The question is which of 10 crystals that contain tantalum has a density of 19.44 g/cm³, within 0.40 g/cm³. We calculate the density for one candidate at a time, with LDA in Quantum ESPRESSO 7.5. Before the search, the mean atomic mass of each candidate is available. The values are these:

```
candidate,structure,mean atomic mass (u)
Li7TaO6,R3,23.3
TaVO4,Pmn2_1,49.3
TaGaNi2,Heusler,92.0
TaWN2,P-6m2,98.2
TaNbMo2O8,Cmm2,49.5
HfTa3Si4,Pmma,104.2
TaRe,Cmmm,183.6
TaNbC2,P-6m2,74.5
La2ScTa,Pmm2,125.9
YTaSe4,P2/c,97.6
```

Earlier results for crystals that contain tantalum show that those with a higher mean atomic mass mostly have a higher density. This guides the choice of the next candidate.

1. We start with YTaSe4 and obtain a density of 6.89 g/cm³.
2. The result is below the target. We therefore choose a candidate with a higher mean atomic mass, namely TaRe (183.6 u), and obtain 19.54 g/cm³.

TaRe meets the target of 19.44 g/cm³ with 19.54 g/cm³. The search took two runs.